The aim is to find, by calculation with PBE in VASP 6.6.1, the biaxial strain in the (100) plane for which the in-plane stress of CdHg4Te5 (I-4m2) equals -0.9 GPa within 0.1 GPa. Calculations are available at -1.5, -0.75, +0.75 and +1.5 % and at no other settings.

Starting at +0.75 % gives a value of 0.4 GPa. With the current result too high, the next step follows from the fact that more stretching needs more tensile stress. That step is -0.75 %, and its value is -0.4 GPa. According to a straight line through the two most recent results, the target lies at about -1.69 %. Since the nearest setting available is -1.5 %, the next run is made there and gives -0.9 GPa. Since this falls within the tolerance, the search is complete.